**Picking a crystal with a set transverse speed of sound from crystals that contain copper**

Here the task is to pick, out of 9 crystals that contain copper, one whose transverse speed of sound is 3.13 km/s, within 0.04 km/s. Each candidate is run separately with MACE-MPA-0 in MACE. From earlier calculations, the volume per atom of each candidate is already known:

```
candidate,volume per atom (Å³)
Zn5CuO6 (Cm),12.4
CuSnP2 (I-42d),21.8
NiCu2Ag (P-3m1),13.4
Mn2Cu4PtSnS8 (Amm2),19.6
NiCu5Sn2 (Pmm2),14.1
AlCuO2 (P6_3/mmc),10.3
Al8CoCu3 (C2),14.6
Co2NiCu (R3m),11.2
Ba2LaInCu2O7 (Pmm2),15.4
```

Earlier results for crystals that contain copper show that those with a larger volume per atom mostly have a lower transverse speed of sound, which helps guide the choice.

I began with NiCu5Sn2 and got a transverse speed of sound of 2.09 km/s.

The value falls short, so the choice falls on AlCuO2, which has a smaller volume per atom of 10.3 Å³. It gives 3.87 km/s.

A straight line through the last two results puts the target at a volume per atom of about 11.9 Å³. Of those left, Zn5CuO6 comes nearest (12.4 Å³), and it gives 2.48 km/s.

From a linear estimate, the target should be near a volume per atom of 11.4 Å³. Among the remaining crystals, Co2NiCu (11.2 Å³) is closest and gives 3.13 km/s.

It falls within the tolerance, so the crystal has been found.